This memo reports a search among 9 crystals with the fluorite structure for one with an elastic constant C11 of 178 GPa, to within 20 GPa. Candidates are calculated one after another with PBEsol using the unnamed plane-wave code.

Known values of the formation energy, from earlier calculations, are as follows.

| candidate | formation energy (eV/atom) |
|---|---|
| IrSn2 | −0.31 |
| NiGe2 | −0.23 |
| NiSi2 | −0.45 |
| TiO2 | −2.88 |
| ZrO2 | −3.48 |
| PdSi2 | −0.29 |
| HfO2 | −3.49 |
| ZnIn2 | 0.04 |
| CoSi2 | −0.58 |

Guided by earlier results for crystals with the fluorite structure, where a higher formation energy mostly came with a lower elastic constant C11, the search picks candidates accordingly.

The first candidate is NiSi2, and its elastic constant C11 comes out as 200 GPa. Too high. Moving to a higher formation energy, the next candidate is PdSi2 (−0.29 eV/atom), which gives 139 GPa. Since the result falls short, IrSn2 is chosen for its lower formation energy of −0.31 eV/atom. Result: 183 GPa. Since this crystal fits, the search stops after three runs.